### Screening crystals of space group P-3m1 for a wanted density

This search covers 11 crystals of space group P-3m1 and looks for a density of 4.677 g/cm³ within 0.300 g/cm³, using r2SCAN as implemented in VASP 6.6.1 for one candidate after another.

Each candidate's mean atomic mass is known in advance and given below.

| candidate | mean atomic mass (u) |
|---|---|
| Ta4V6GaSi | 93.94 |
| Zr2HfO6 | 50.77 |
| In4NiCu7 | 80.23 |
| YScN2 | 40.47 |
| Zr2HfS6 | 61.48 |
| Hf2VC3 | 73.99 |
| CrMo2N3 | 47.65 |
| LaSc2AlO6 | 35.18 |
| Zr2HfSe6 | 92.75 |
| SrZn2P2 | 56.07 |
| Hf4Ti2CN5 | 74.31 |

To pick candidates we lean on earlier results for crystals of space group P-3m1: those with a higher mean atomic mass mostly have a higher density. We begin with Ta4V6GaSi and obtain 10.569 g/cm³. Too high. The next candidate is CrMo2N3, with a lower mean atomic mass of 47.65 u, and it gives 8.425 g/cm³. Above target, so we go to LaSc2AlO6, whose mean atomic mass is lower at 35.18 u. Result: 4.447 g/cm³. That meets the target of 4.677 g/cm³ within the tolerance, and the search stops here.